**Electron affinity of AlN (rock salt) as a function of thickness of a film with (001) faces**

Target: an electron affinity of 2.40 eV (tolerance 0.03 eV) for AlN (rock salt), adjusted through the thickness of a film with (001) faces. Method: rVV10, Quantum ESPRESSO 7.5. Calculations are available only at 4, 6.1, 8.1 and 10.1 Å.

The search starts at 10.1 Å, with a result of 1.86 eV.

An end setting was used first and its value is too low. Only one side is left to search, and 8.1 Å comes next, with 2.00 eV.

The value approached the target but did not reach it. The next run, at 6.1 Å, yields 2.17 eV.

The last step went in the right direction but not far enough, so the next run was made further on, at 4 Å. It gives 2.40 eV.

The deviation from the target of 2.40 eV is within the tolerance, and the search ends after four runs.